Among 17 crystals that contain rubidium, we searched for one with a formation energy of -0.440 eV/atom, within 0.100 eV/atom, calculating one candidate at a time with SIESTA 5.4.2 at the LDA level.

From earlier calculations, the mean nearest-neighbour distance is available for all candidates. These values are listed below.

```
candidate                  mean nearest-neighbour distance (Å)
Cs2RbTaS8 (I-42m)                                         2.41
Rb3TaO8 (I-42m)                                           1.84
RbZn2AsSe (I-4m2)                                         2.55
Rb2TeBr6 (Fm-3m)                                          2.92
RbBaInP2 (P-4m2)                                          3.01
RbY2AgF8 (P2_1/m)                                         2.25
Rb2TeBr3Cl3 (Fmm2)                                        2.83
CsRbW4O12 (F-43m)                                         2.06
RbBi2 (cubic Laves)                                       3.55
CsRbInAgCl6 (F-43m)                                       2.73
RbLiO (P6_3/mmc)                                          2.29
RbYF4 (R-3m)                                              2.28
Rb2TaNbO6 (Fm-3m)                                         2.16
RbMn2AsSe (I-4m2)                                         2.54
RbZnF3 (cubic perovskite)                                 2.19
Rb2NbSbO6 (Fm-3m)                                         2.16
RbY2AgF8 (P2/m)                                           2.25
```

The choice among the candidates is guided by earlier results for crystals that contain rubidium, in which a larger mean nearest-neighbour distance mostly came with a higher formation energy. We began with Rb3TaO8, whose formation energy comes out as -1.869 eV/atom. As the result is too low, RbYF4 was taken next because of its larger mean nearest-neighbour distance, 2.28 Å, and it gives -4.088 eV/atom. For RbYF4, the result moved away from the target rather than toward it, indicating that more than the mean nearest-neighbour distance is at play. Since the result falls short of the target, we moved to a larger mean nearest-neighbour distance and calculated RbBi2 (3.55 Å), obtaining -0.372 eV/atom. This crystal is therefore the one that was looked for, and the search ends after three runs.